### Search among crystals that contain boron for a target band gap

Target: a band gap of 1.100 eV, within 0.100 eV. Candidates: 11 crystals that contain boron. Method: G0W0@PBE in VASP, one candidate per run. The geometries had been relaxed with PBE before the present calculations. The candidates and their known mean atomic masses:

```
candidate          mean atomic mass (u)
InB2N3 (Cm)                        29.7
BPO4 (I-4)                         17.6
AlGaInB3P3N3 (P3)                  31.6
Al2GaBN4 (Pm)                      23.8
BPC2 (P222_1)                      16.5
Al3BAs4 (P-43m)                    48.9
Al3BAs4 (P-4m2)                    48.9
B3SbAsP (P3m1)                     43.3
B3PN2 (Imm2)                       15.2
YAl4BN6 (P3m1)                     24.3
AlBPN (P3m1)                       20.7
```

The choice of the next candidate follows a trend from earlier results for crystals that contain boron: where the mean atomic mass is higher, the band gap is mostly smaller.

1. The first candidate is BPC2. Its band gap comes out as 1.545 eV.
2. Since the value is above the target, the search moves to a higher mean atomic mass. BPO4, at 17.6 u, yields 10.306 eV.
3. The result for BPO4 runs against the expected trend. The mean atomic mass does not fully determine the outcome. Further candidates follow. Since the value is above the target, the search moves to a higher mean atomic mass. Al3BAs4 (P-43m), at 48.9 u, yields 1.066 eV.

The search ends with this crystal.